### Selection among crystals that contain cobalt by mean nearest-neighbour distance

Among 10 crystals that contain cobalt, we seek one with a mean nearest-neighbour distance of 2.64 Å within 0.02 Å. The mean nearest-neighbour distance is calculated for one candidate at a time with PBE in VASP. The following table gives the known mean atomic mass for all candidates.

| candidate | structure | mean atomic mass (u) |
|---|---|---|
| Co2Rh | C2/m | 73.6 |
| NaLiTiCoO4 | Cm | 25.1 |
| CoCu5 | P4/mmm | 62.8 |
| CoNiPt | I4mm | 104.2 |
| Ti2Co5NiW2 | P4/mmm | 81.7 |
| LiCoF4 | I4_1/amd | 23.6 |
| CoPtSi4 | C2/m | 61.1 |
| Co2RhIr | R-3m | 103.2 |
| TiCo2 | P6_3/mmc | 55.2 |
| CoPd | WC type | 82.7 |

For crystals that contain cobalt, prior data suggest that the mean atomic mass and the mean nearest-neighbour distance rise together: a higher mean atomic mass mostly coincides with a larger mean nearest-neighbour distance. This relation is used to guide the search. For the first candidate, Co2Rh, the calculation yields 2.53 Å. The value lies below the target. The next candidate, CoPd, has a higher mean atomic mass of 82.7 u and gives 2.64 Å. This crystal is therefore the one sought, and the search ends after two runs.